# Searching among films that contain nitrogen for a crystal with a chosen ionisation energy

Calculations at the HSE06@PBE level in GPAW 26.7.0 are used here to find, one by one, which of 13 films that contain nitrogen has an ionisation energy of 6.252 eV, within 0.100 eV. As input, the calculations used structures previously relaxed with PBEsol. Earlier calculations already provide band gap for all candidates, summarised in this table.

| candidate | crystal structure | film | band gap (eV) |
|---|---|---|---|
| ZrNF(001) | P2_1/c | 5.3 Å | 2.322 |
| Ga4InN5(10-10) | – | 14 Å, In at the surface | 1.580 |
| Y2AlGaN4(010) | Cm | 3.5 Å | 2.686 |
| MgSiN2(110) | I-42d | 9.8 Å | 3.940 |
| Ga4BN5(10-10) | – | 14 Å, B at the surface | 3.195 |
| AlBPN(11-20) | R3m | 6.3 Å | 2.262 |
| GaN(10-10) | – | 8 Å, Ga at the surface | 2.862 |
| GaBN2(11-20) | R3m | 5.8 Å | 3.283 |
| InN(110) | – | 11 Å, In at the surface | 0.884 |
| YAl2N3(110) | Cmc2_1 | 5.0 Å | 2.679 |
| Sr2CN2Cl2(100) | C2/m | 4.8 Å | 4.599 |
| GaAlN2(110) | P4/mmm | 16.6 Å | 2.005 |
| ZrSiN2F2(010) | Fdd2 | 9.8 Å | 4.229 |

Earlier results for films that contain nitrogen show that those with a larger band gap mostly have a higher ionisation energy. This guides the choice among the candidates.

The search begins with ZrSiN2F2(010), which gives 6.955 eV.

Too high. Next is GaBN2(11-20), whose band gap of 3.283 eV is smaller, with a result of 6.173 eV.

Here the result is within the tolerance around the target 6.252 eV, so this is the crystal sought.